# Finding the share of Rb replaced by K that gives Rb3Au3Sb2 (R-3m) a chosen mean nearest-neighbour distance

At which share of Rb replaced by K does the mean nearest-neighbour distance of Rb3Au3Sb2 (R-3m) reach 3.0273 Å, within 0.0020 Å? Calculations with r2SCAN+D3(BJ) in VASP 6.6.1 answer this. For this question the available settings are 0, 33.3, 66.7 and 100 %. No other values can be computed.

A first run is made at 100 %. It gives 3.0158 Å.
The first run used a setting at one end of the available range, and its result was too low. Only settings on one side of it remain, so the next run uses 33.3 %, which gives 3.0461 Å.
A straight line through the last two runs reaches the target at about 75 %. The nearest available setting is 66.7 %, which gives 3.0265 Å.
This is close enough to the target to fall within the tolerance, and the search finishes with three runs.